To find the strain along [111] under uniaxial stress that brings the mean nearest-neighbour distance of In2NiS4 (spinel) to 2.3173 Å (tolerance 0.0006 Å), we ran a series of PBEsol calculations in the unnamed plane-wave code. Only the settings -2.25, -1.5, -0.75 and 0 % are accessible in the present set of runs.

A first calculation at -1.5 % results in 2.3185 Å.
At this stage the result was too high. It is known that stretching a crystal usually moves its atoms apart, so -2.25 % was chosen next, giving 2.3155 Å.
The search ended without a match. Although the target of 2.3173 Å falls between the results for -2.25 % and -1.5 %, which are adjacent settings, both lie outside the tolerance. Of the two, -1.5 % comes closest (2.3185 Å). A straight line between them reaches the target at roughly -1.80 %.